The pressure of InPd (CsCl type) is to be brought to 3.8 GPa, within 0.3 GPa, by choosing the uniaxial strain along z. PBEsol calculations in the unnamed code are used. Calculations are available only at -3, -2.5, -2, -1.5, -1, +0.5, +1, +1.5, +2.5 and +3 %.

A first calculation at −3 % yields 4.5 GPa. The result so far was too high. Since stretching a crystal lowers the pressure in it, the next run used −1.5 %. It gave 2.1 GPa.

A straight line through the last two runs reaches the target at about −2.56 %. The nearest available setting is −2.5 %. It gives 3.7 GPa. The value is within the tolerance of the target, so the search stopped.